**Searching among crystals that contain fluorine for a chosen Fermi velocity**

We want to find, among 8 crystals that contain fluorine, one whose Fermi velocity is 1.53 ×10⁵ m/s to within 0.20 ×10⁵ m/s. Each candidate is calculated in turn with PBE+D3(BJ) in VASP. For each candidate the volume per atom is already known from earlier calculations. These values are collected below.

```
candidate  structure  volume per atom (Å³)
SnSbF          P-6m2                  20.4
AuBiPF          P3m1                  22.7
LiCuF2        P4/mmm                  10.5
KCuF2         P4/mmm                  15.3
CdHgSbF        P-6m2                  26.8
NaCuF2        P4/mmm                  11.9
CuBiNF          P3m1                  15.4
NbSbF            R3m                  18.8
```

Earlier results help here. Among crystals that contain fluorine, those whose volume per atom is larger mostly have a Fermi velocity that is higher, and this guides the choice.

1. We begin with CdHgSbF, which gives 6.01 ×10⁵ m/s.
2. The value lies above the target, so the next candidate should have a smaller volume per atom. We choose KCuF2 (15.3 Å³) and obtain 1.58 ×10⁵ m/s.

This is the crystal that was sought, so the search ends here.